## Density of TaNbO5 (C2/m) as a function of pressure: locating a target value

For TaNbO5 (C2/m), the pressure is sought at which the density equals 6.186 g/cm³ within 0.009 g/cm³. The search uses PBEsol as implemented in the unnamed code. Calculations can be run only at the following settings: 0, 1.5, 3 and 6 GPa.

A first calculation at 0 GPa returns 6.100 g/cm³.

It is known that pressure raises the density. With the present value too low, the search therefore moves to 3 GPa, which returns 6.183 g/cm³. The result is within tolerance, which concludes the search.